### Searching crystals of four elements for a chosen formation energy

This search goes through 13 crystals of four elements to find one with a formation energy of -0.816 eV/atom, within 0.050 eV/atom. The formation energy is calculated with optB86b-vdW in VASP, one candidate at a time. The following table shows the mean atomic mass of each candidate, known in advance.

| candidate | mean atomic mass (u) |
|---|---|
| TiAlWC (P-3m1) | 67.7 |
| Pb4TeSeS2 (Pm) | 137.4 |
| CuAgIrRu (P3m1) | 116.2 |
| Sn4TeSeS2 (Pm) | 93.2 |
| Ge4TeSeS2 (Pm) | 70.2 |
| ZrTiSn2S8 (C2/m) | 52.7 |
| GaBSbAs (R3m) | 69.3 |
| Ba2AlRuO6 (Fm-3m) | 49.9 |
| SnBiSbTe4 (R3m) | 137.1 |
| RbWN2F (P4/mmm) | 63.3 |
| Ge2SnPb5C4 (P3m1) | 112.3 |
| Zr3HfSi2Ge2 (Pm) | 81.7 |
| Ti3Co3Si2Sn (P-62m) | 55.0 |

Among crystals of four elements, those with a higher mean atomic mass have mostly shown a higher formation energy in earlier results. That rule guides the choice here. We begin with Ba2AlRuO6. Its calculated formation energy is -2.545 eV/atom. That falls short, so the next candidate is CuAgIrRu, with a higher mean atomic mass of 116.2 u. Its result is 0.176 eV/atom. Next, we draw a straight line through the last two results. It meets the target near a mean atomic mass of 92.0 u, so we take Sn4TeSeS2, the closest remaining candidate at 93.2 u, and get -0.483 eV/atom. Using a straight line through the two latest results, the estimate is a mean atomic mass of about 81.6 u. Of the candidates left, Zr3HfSi2Ge2 (81.7 u) is closest, and its result is -0.848 eV/atom. Here we have found the crystal we wanted, after four runs.